The question here is which pressure brings the minimum direct gap of In2Ge2O7 (C2/m) to 4.462 eV, within 0.030 eV. I ran mBJ in VASP to find it. The geometries come from an earlier relaxation with PBE. The available runs cover 0, 2.5, 5, 7.5 and 10 GPa and nothing in between.

Starting at 0 GPa, I obtain 4.013 eV. My first run used a setting at one end of the available range, and the value came out too low. That left only the settings on one side. I ran 5 GPa next, and it gave 4.324 eV.

The linear estimate from the last two points is 7.2 GPa. I take 7.5 GPa as the nearest available setting. It gives 4.456 eV. That is close enough, so no further runs were needed.